## Adjusting the thickness of a film with (100) faces to obtain a target minimum direct gap for K2PtH4 (I4/mmm)

Calculations with PBE in SIESTA were used to establish the thickness of a film with (100) faces at which K2PtH4 (I4/mmm) attained a minimum direct gap of 2.66 eV, with a tolerance of 0.03 eV. Prior to these calculations, the structures were relaxed with PBEsol. The grid of settings comprised 5.7, 8.5, 11.3 and 14.2 Å only.

The initial setting was 5.7 Å, giving 3.15 eV. Since the result from the extreme setting used first was too high, all remaining candidates lay on one side of it. The run with 8.5 Å followed and yielded 2.81 eV. The change was in the right direction but insufficient. Continuing to 11.3 Å gave 2.68 eV. This was within the tolerance, and the search ended.